**Target ionisation energy: a search among films with (010) faces**

The question is which of 12 films with (010) faces has an ionisation energy of 5.16 eV, within 0.06 eV. We calculate the ionisation energy one candidate at a time with LDA in CP2K. From earlier calculations, the candidates have the following values of mean nearest-neighbour distance:

```
candidate       crystal structure                     film  mean nearest-neighbour distance (Å)
Sc2InN3(010)                 Immm                    9.1 Å                                2.194
AlIn2P3(010)                   Cc                    7.0 Å                                2.384
Ge2TeS(010)                    Cm                    8.0 Å                                2.505
K3S2Cl3O7(010)                  –    8 Å, S at the surface                                1.794
CdSiN2(010)                Pna2_1                   10.0 Å                                1.824
In2IBr(010)                  Amm2                    9.3 Å                                3.011
Ge2SnN4(010)               P2_1/m                    8.0 Å                                1.808
BiSbTe2S(010)                  Pm                   14.7 Å                                2.730
Al2GaN3(010)                    –  14 Å, Al at the surface                                1.860
ZnCdSe2(010)               Pmc2_1                   21.6 Å                                2.466
ZnBi(010)                    Pbca                    7.9 Å                                2.653
TiO2(010)                    Pbca                    9.3 Å                                1.835
```

Within films with (010) faces, the ionisation energy is mostly lower when the mean nearest-neighbour distance is larger, based on earlier results. We lean on that here.

1. First up is TiO2(010), with an ionisation energy of 8.19 eV.
2. Since the value is too high, we try In2IBr(010), which has a larger mean nearest-neighbour distance of 3.011 Å. Result: 5.18 eV.

This is the crystal we were looking for, so the search stops after two runs.